### Screening of crystals of space group Cc for a chosen formation energy

One at a time, 8 crystals of space group Cc are calculated with LDA in GPAW 26.7.0 until one gives a formation energy of -0.7894 eV/atom within 0.0700 eV/atom.

Earlier calculations give the mean nearest-neighbour distance of each candidate, as listed below.

| candidate | mean nearest-neighbour distance (Å) |
|---|---|
| SiGeN2O | 1.6951 |
| ZrSiN2O | 1.7213 |
| Al3BP4 | 2.1534 |
| HfSiN2O | 1.7199 |
| Al3GaP4 | 2.3527 |
| TiSiN2O | 1.7038 |
| Ga2Te3 | 2.5764 |
| Ga2S3 | 2.2501 |

Within crystals of space group Cc, previous results link a larger mean nearest-neighbour distance mostly to a higher formation energy. The next candidate is chosen with this in mind.

The first candidate, ZrSiN2O, gives a formation energy of -2.0708 eV/atom. A larger mean nearest-neighbour distance is needed, and Al3GaP4 (2.3527 Å) is calculated next, returning -0.5533 eV/atom. Following a straight line through the last two results points to a mean nearest-neighbour distance of roughly 2.2545 Å. The nearest candidate, Ga2S3 with 2.2501 Å, gives -0.7551 eV/atom. This crystal is the one sought, and the search ends after three runs.